Matching a target volume per atom in V3Mn3Sn2 (Pm) through the pressure

Here the goal is a volume per atom of 14.552 Å³ for V3Mn3Sn2 (Pm), within 0.050 Å³, and the setting to vary is pressure. All runs use MACE-MPA-0 in MACE 0.3.16. Runs were only possible at 0, 2.5, 5 and 7.5 GPa, so the answer is limited to those points.

First try: 0 GPa, which gives 14.892 Å³. So far the result is too high, and pressure lowers the volume per atom. That points to 5 GPa, and running it gave 14.213 Å³. Based on a straight line through the previous two runs, about 2.5 GPa should do it. Running at 2.5 GPa, the nearest option, gives 14.526 Å³. That matches 14.552 Å³ within tolerance, so the search is done.

Here are all the runs described above, in the order I made them:

| pressure (GPa) | volume per atom (Å³) |
|---|---|
| 0 | 14.892 |
| 5 | 14.213 |
| 2.5 | 14.526 |